In this exercise, the lattice parameter a of 13 crystals of space group P-31m is calculated candidate by candidate with PBE+U in VASP 6.6.1, until one is found at 5.35 Å within 0.02 Å.

For all candidates, the mean atomic mass is known in advance. The values are as follows.

| candidate | mean atomic mass (u) |
|---|---|
| LiCr2IO6 | 33.4 |
| K2Ni2Sn2O7 | 41.9 |
| Cs2Mn2Ge2O7 | 48.7 |
| Cs2Ni4O7 | 47.1 |
| Cs2Ni2Ge2O7 | 49.3 |
| Rb2Co2Si2O7 | 35.2 |
| V2Ag5O6 | 56.7 |
| Ni3Ag2Pb2O6 | 69.4 |
| Cs2In2Fe2O7 | 55.3 |
| Mn2Au5O6 | 91.6 |
| Rb2Co2Ge2O7 | 42.0 |
| K2In2Fe2O7 | 40.9 |
| K2Co2Si2O7 | 28.0 |

Among crystals of space group P-31m, a higher mean atomic mass has mostly gone together with a larger lattice parameter a in earlier results. We use this tendency to choose among the candidates.

Starting with Rb2Co2Si2O7, we obtain 5.23 Å. Since the value is too low, the next candidate should have a higher mean atomic mass. We choose Rb2Co2Ge2O7 (42.0 u), which gives 5.35 Å. The value is within the tolerance of the target, and this crystal is the one sought.